In this protocol the pressure is varied until the lattice parameter a of ScNbO4 (P-4m2), calculated with PBE in GPAW, matches 3.486 Å within 0.003 Å. Runs are available at 0, 4, 8 and 16 GPa and at no other setting.

The first run, at 0 GPa, gives 3.507 Å.

As the current result is too high and pressure usually shortens the lattice parameters, the search continues on the side this indicates, with 4 GPa. That run gives 3.488 Å. The result therefore agrees with the target of 3.486 Å within the tolerance, and no further runs are needed.